Here we search 15 films with (111) faces for a surface energy of 0.284 J/m². The tolerance is 0.070 J/m². We calculate one candidate after the other with PET-OMat-S in UPET.

Earlier calculations give the mean nearest-neighbour distance of each candidate. Here they are.

```
candidate,crystal structure,film,mean nearest-neighbour distance (Å)
ZnPt3(111),Cu3Au type,4.5 Å,2.7209
Cu3Pt(111),Cu3Au type,4.2 Å,2.5595
Au(111),fcc,11.8 Å,2.9295
AgSn2(111),fluorite,3.9 Å,2.8926
Al3Cu(111),Cu3Au type,4.5 Å,2.7019
FeNi3(111),Cu3Au type,4.0 Å,2.4245
NiCu2(111),fluorite,6.3 Å,2.3259
YPb3(111),Cu3Au type,11.3 Å,3.2258
FeCo3(111),Cu3Au type,4.0 Å,2.4228
In2Au(111),antifluorite,7.5 Å,2.8609
K2WCl6(111),Fm-3m,5.8 Å,2.5911
Fe3Ni(111),Cu3Au type,10.0 Å,2.4494
Al3Co(111),Cu3Au type,8.7 Å,2.5632
Ga2Au(111),antifluorite,7.2 Å,2.6489
NbZn3(111),Cu3Au type,9.1 Å,2.6809
```

Earlier results for films with (111) faces show that those with a larger mean nearest-neighbour distance mostly have a lower surface energy. We use this to guide the choice. We begin with Fe3Ni(111) and get 2.264 J/m². That is too high. So next we pick a crystal with a larger mean nearest-neighbour distance: YPb3(111), at 3.2258 Å. It gives 0.324 J/m². This is the crystal we were looking for.